The task is to find which of 9 films that contain germanium comes to a work function of 4.798 eV, allowing 0.040 eV. The candidates are calculated with PBEsol in the unnamed plane-wave code, one at a time. From previous calculations, the mean nearest-neighbour distance is known for all of the candidates. These values are collected in the table.

```
candidate           crystal structure                     film  mean nearest-neighbour distance (Å)
Ta2NbV2Si2Ge2(001)                  –   13 Å, V at the surface                                 2.59
GeSn2C(10-10)                  P6_3mc                   10.1 Å                                 2.31
Th3LuSi2Ge2(010)                    –  12 Å, Lu at the surface                                 2.83
YGe3(001)                        Cmcm                    5.8 Å                                 2.61
Ti2VSi2Ge(001)                      –    9 Å, V at the surface                                 2.50
Si6GeC(11-20)                     R3m                    7.4 Å                                 2.17
Fe3Ge2(11-20)                   P-6m2                    5.9 Å                                 2.36
Th3Hf2Ge10(001)                     –  10 Å, Hf at the surface                                 2.70
TiCoGe(10-10)                   P-62m                    5.3 Å                                 2.44
```

For films that contain germanium, previous calculations suggest that a larger mean nearest-neighbour distance usually goes together with a smaller value of the work function. The search made use of this trend.

Starting with Si6GeC(11-20), the work function comes out as 4.942 eV. Since the result is above the target, a crystal with a larger mean nearest-neighbour distance is chosen next. This is Fe3Ge2(11-20), whose mean nearest-neighbour distance is 2.36 Å, and it gives 4.786 eV. With this value inside the tolerance, this crystal is the one that was looked for.